### A search among crystals that contain vanadium for a given formation energy

The search looks among 8 crystals that contain vanadium for one with a formation energy of −0.25 eV/atom ± 0.02 eV/atom. Candidates are calculated one by one with PET-OMat-S in UPET.

The table below lists the mean nearest-neighbour distance of every candidate, taken from earlier calculations.

| candidate | structure | mean nearest-neighbour distance (Å) |
|---|---|---|
| V2MnSi | Heusler | 2.53 |
| V5SiB2 | I4/mcm | 2.19 |
| VCo4Ge | Pmc2_1 | 2.40 |
| V4WCN4 | P3m1 | 2.09 |
| TiVCo2Si2 | P2_1/m | 2.36 |
| V8Au | I4/mmm | 2.55 |
| V2SbTe | P-6m2 | 2.78 |
| VWN2 | C2/c | 2.13 |

Earlier results show a trend for crystals that contain vanadium. Those whose mean nearest-neighbour distance is larger mostly have a higher formation energy, and this guides the selection.

The search begins with VWN2, which gives −0.70 eV/atom. Too low. Next is V2MnSi, whose mean nearest-neighbour distance is larger at 2.53 Å. Result: −0.25 eV/atom. This is the crystal the search was looking for.